Aim: find the share of Eu replaced by Ba at which EuO (rock salt) has a density of 8.54 g/cm³, within 0.10 g/cm³. Method: MACE-MPA-0, run in MACE. The available settings are 0, 25, 50, 75 and 100 %, and no others.

First run at 50 %: the result is 6.83 g/cm³.

Too low. The direction is not yet known, so a second run is made at 0 %. It gives 8.49 g/cm³.

That is within the tolerance, so the search ends here.